I tried to identify which of 13 crystals of space group P4mm that contain oxygen has a mean nearest-neighbour distance matching 2.0683 Å within 0.0100 Å. For this I ran LDA calculations in Quantum ESPRESSO, one candidate at a time. Before calculating anything, I listed the known mean atomic mass of every candidate.

| candidate | mean atomic mass (u) |
|---|---|
| Cr2Ag6BrClO8 | 55.25 |
| Cr2Au6BrClO8 | 84.95 |
| MgTiO3 | 24.03 |
| MgSnO2 | 43.75 |
| BaYFeCuO5 | 47.29 |
| SnPbO3 | 74.78 |
| ZrTiGe2O6 | 38.03 |
| Cr2Cu6BrClO8 | 40.48 |
| CsLaO2 | 75.95 |
| CaSnO2 | 47.70 |
| Sr2HfTiO6 | 49.76 |
| BaTiO3 | 46.64 |
| SrTiO3 | 36.70 |

Among crystals of space group P4mm that contain oxygen, a higher mean atomic mass mostly goes with a larger mean nearest-neighbour distance, according to earlier results. This helped me decide which candidate to try.

1. My first calculation was for BaYFeCuO5, with a result of 2.0359 Å.
2. To bring the result up, I went to Sr2HfTiO6, which has a higher mean atomic mass (49.76 u). Its result was 2.0631 Å.

So this is the crystal I was searching for, and I stopped at this point.